# Search over pressure for the lattice parameter a of MgZnSi2N4 (Pc)

At which pressure does MgZnSi2N4 (Pc) have a lattice parameter a of 4.86 Å? Tolerance 0.01 Å. Runs use PET-MAD-S 1.6 in UPET. We can compute at 0, 5, 10 and 20 GPa and at no other settings.

Started at 0 GPa. Result: 5.01 Å. So far the value is too high. We know that pressure usually shortens the lattice parameters. That points to 10 GPa, which gives 4.93 Å. A line through the last two points hits the target near 18.7 GPa. Closest option is 20 GPa. Got 4.86 Å. This is within the tolerance of the target. The search ends.